Among 10 crystals that contain cadmium, one with a formation energy of -0.6523 eV/atom (tolerance 0.0100 eV/atom) is sought. Candidates are calculated one by one using PET-OMAD-S in UPET 0.3.1. The mean atomic mass is already known for all candidates and is listed as follows.

| candidate | structure | mean atomic mass (u) |
|---|---|---|
| Cd3Te2Se | P3m1 | 112 |
| Cd3Pd2 | P-3m1 | 110 |
| CdAg2GeSe4 | I-42m | 90 |
| Al2Cd3Pt3 | Pmm2 | 122 |
| Zn2Cd3Se2S3 | Cm | 72 |
| Sc2Zn2CdPd | Amm2 | 73 |
| Cd4TeSeS2 | Amm2 | 90 |
| Zn2CdHgTe4 | R3m | 119 |
| Zn2Cd3Se2S3 | R3m | 72 |
| MgCd5SeS5 | P3m1 | 69 |

For crystals that contain cadmium, earlier results link a higher mean atomic mass to a mostly higher formation energy. The next candidate is chosen on that basis.

1. First candidate: Zn2CdHgTe4. Calculated formation energy: -0.3109 eV/atom.
2. The value exceeds the target. Next is Sc2Zn2CdPd, which has a lower mean atomic mass (73 u). Result: -0.4778 eV/atom.
3. The result is too high. MgCd5SeS5, with a lower mean atomic mass (69 u), follows and gives -0.7489 eV/atom.
4. Too low. Moving to a higher mean atomic mass, Zn2Cd3Se2S3 (Cm) (72 u) is calculated and yields -0.6570 eV/atom.

This is the crystal that was looked for, and the search ends.